This part of the data set records a search for the pressure that brings the mean nearest-neighbour distance of ZrHfSnO6 (P3m1) to 2.1665 Å, to within 0.0020 Å, using calculations with PET-OMAD-S in UPET 0.3.1. The settings available for runs are 0, 5, 10 and 15 GPa, and each run uses exactly one of them.

The first run, at 0 GPa, gives 2.1804 Å. The value so far was too high, and since pressure usually brings the atoms closer together, the search moved to 10 GPa, which gave 2.1550 Å.

A linear estimate from the last two runs places the target near 5.5 GPa, so the next run is made at the nearest available setting, 5 GPa. It yields 2.1673 Å. With this the search was complete, since the result is within the tolerance.